Locating a prescribed band gap within crystals that contain germanium

Which of 10 crystals that contain germanium has a band gap of 2.179 eV, within 0.100 eV? The band gap is calculated with HSE03 in VASP, one candidate at a time. Before these calculations, all structures had been relaxed with PBE. Known beforehand for all candidates is the mean atomic mass, given here:

| candidate | structure | mean atomic mass (u) |
|---|---|---|
| Si3Ge | P2/m | 39.22 |
| CdSiGeSnO7 | P1 | 40.35 |
| Sc2GeTe4 | I-4m2 | 96.13 |
| SiGe | Cm | 50.36 |
| CoGe | P2_13 | 65.78 |
| Sc2GeTe2Se2 | Imm2 | 82.24 |
| LiAgGeS3 | P2_1 | 47.27 |
| GeSnS2 | Cm | 63.86 |
| Si2GeN4 | R3m | 26.40 |
| SiGe3O8 | Cc | 31.16 |

For crystals that contain germanium, earlier results link a higher mean atomic mass to a smaller band gap in most cases. Candidates are chosen with this in mind. First, Si3Ge is calculated. Result: 0.655 eV. Since the value is below the target, the search moves to a lower mean atomic mass. Si2GeN4, at 26.40 u, yields 3.574 eV. A straight line through the last two results puts the target at a mean atomic mass of about 32.53 u. Of the remaining candidates, SiGe3O8 comes nearest (31.16 u) and gives 3.498 eV. The search ended without a match. From the results so far and the search rule, the wanted crystal should have a mean atomic mass between 31.16 u and 39.22 u. No untried candidate lies in that range. Closest result: SiGe3O8, with 3.498 eV.